# A search for volume per atom among crystals of space group Cc

This search uses GFN1-xTB in tblite to calculate the volume per atom of 15 crystals of space group Cc, one at a time, until one comes to 22.498 Å³ within 0.600 Å³. Each candidate's mean atomic mass is already available. Here they are.

```
candidate  mean atomic mass (u)
Si3Ge4Sn                     62
Al3AsP2                      36
Ga3AlAs4                     67
Ga3As2P                      65
Ga3InAs4                     78
In3AsP2                      80
Ge3Sn                        84
AlGaInAs3                    73
SiC3                         16
Al2GaAs3                     58
TiSi2N4                      23
AlGaInP3                     51
In5AsP3N                     76
Ga2InAsP2                    65
Al3BP4                       27
```

The choice is guided by a trend seen earlier for crystals of space group Cc: those with a higher mean atomic mass tend to have a larger volume per atom.

Candidate one is In5AsP3N, and it gives 24.605 Å³. The result is above the target. Moving to a lower mean atomic mass, we try Ga3AlAs4 (67 u), which gives 23.406 Å³. Above target. Next is Si3Ge4Sn, chosen for its lower mean atomic mass (62 u), and it gives 24.099 Å³. The value for Si3Ge4Sn drifted away from the target despite its mean atomic mass. So mean atomic mass is not all that matters, and the search carries on. With the result above the target, we continue with Al2GaAs3, whose mean atomic mass is lower at 58 u. It gives 22.419 Å³. That matches 22.498 Å³ closely enough, so this crystal is the one.